Goal: among 13 films that contain gallium, find one with an ionisation energy of 4.822 eV (tolerance 0.020 eV). Each candidate is calculated separately in GPAW 26.7.0 with local orbitals at the PBE level.

The table below gives the band gap of the candidates as found in earlier calculations.

| candidate | crystal structure | film | band gap (eV) |
|---|---|---|---|
| GaSb(110) | zinc blende | 4.4 Å | 0.998 |
| Ga5Sb4As(100) | Imm2 | 8.7 Å | 0.704 |
| AlGaBiSb(11-20) | R3m | 9.0 Å | 0.642 |
| GaInSbAs(11-20) | R3m | 4.4 Å | 1.276 |
| GaIn2Sb3(100) | I-4m2 | 6.9 Å | 0.237 |
| GaAs(11-20) | wurtzite | 10.1 Å | 1.165 |
| Ga2In3As5(010) | Cm | 8.5 Å | 0.974 |
| GaAuTeS(11-20) | R3m | 8.5 Å | 1.135 |
| Ga5Sb2As3(100) | C2 | 9.4 Å | 0.867 |
| Al10Ga5Sb6As9(100) | – | 10 Å, Sb at the surface | 0.406 |
| AlGaIn2As4(010) | Cm | 8.4 Å | 1.162 |
| AlGa2Sb3(100) | Imm2 | 4.4 Å | 1.150 |
| GaCuSeS(11-20) | P3m1 | 5.9 Å | 0.665 |

Earlier results for films that contain gallium show that those with a larger band gap mostly have a higher ionisation energy. This guides the choice.

1. Beginning with Ga5Sb4As(100) gives 4.476 eV.
2. The result is below target. Next comes AlGa2Sb3(100), whose band gap is larger at 1.150 eV, and it gives 4.746 eV.
3. The last two results, joined by a straight line, point to a band gap of about 1.276 eV. Taking GaInSbAs(11-20), at 1.276 eV, gives 4.833 eV.

Match found. The search ends with this crystal.